Using ABINIT 10.8.3 at the LDA level, we search for the share of Os replaced by Ru at which OsSi (CsCl type) attains a lattice parameter a of 2.917 Å, to within 0.001 Å. No settings other than 0, 25, 50, 75 and 100 % were included in the calculations.

The first calculation, at 100 %, gives 2.894 Å.

The starting setting lay at the end of the available range and produced a value that was too low. Only settings on one side are thus admissible, and 50 %, tested next, gives 2.906 Å.

From a linear estimate through the last two points, the target should lie at roughly 4 %. At 0 %, the closest available setting, we obtain 2.918 Å.

As this matches 2.917 Å within the tolerance, the procedure is complete after three runs.

The table below collects every run reported here, in the sequence in which it was performed.

| share replaced (%) | a (Å) |
|---|---|
| 100 | 2.894 |
| 50 | 2.906 |
| 0 | 2.918 |